The task is to find, among 10 crystals that contain indium, one whose volume per atom is 28.990 Å³ within 0.800 Å³. The volume per atom comes from PBEsol calculations in VASP 6.6.1, run for one candidate at a time. The table below gives the known mean atomic mass of each candidate.

| candidate | structure | mean atomic mass (u) |
|---|---|---|
| AlGaIn3N5 | R3m | 51.12 |
| Ga2In2AsP3 | Cm | 67.12 |
| BaIn2SiGe | I4mm | 93.54 |
| Al3Ga2InAs4P2 | P1 | 58.07 |
| In4Sb3As | Amm2 | 112.44 |
| In2BiSbTe4 | C2/m | 133.85 |
| Na3InCo2O6 | C2/m | 33.14 |
| Ga2In5Sb7 | R3m | 111.85 |
| In4Sb2PN | R3m | 93.47 |
| AlIn3Sb4 | Pmmm | 107.31 |

For crystals that contain indium, earlier results link a higher mean atomic mass to a larger volume per atom in most cases. This is used to pick the next candidate.

The search begins with Na3InCo2O6, which gives 10.357 Å³. The result is below the target, so I moved to a crystal with a higher mean atomic mass, namely In4Sb3As at 112.44 u. It gives 33.024 Å³. Linearly, the last two results point to a mean atomic mass near 98.33 u. The next candidate is BaIn2SiGe, whose mean atomic mass of 93.54 u is nearest, and it gives 25.334 Å³. A linear estimate from the last two points places the target near a mean atomic mass of 102.53 u. The nearest candidate left is AlIn3Sb4 (107.31 u), which gives 26.033 Å³. That is too low, so the next pick has a higher mean atomic mass: Ga2In5Sb7, with 111.85 u. It gives 32.928 Å³. The closest we got was 26.033 Å³ for AlIn3Sb4. Based on the computed values and the rule the search followed, the mean atomic mass we are looking for should lie between 107.31 u and 111.85 u. There is no untried candidate in that range, so the search stops here.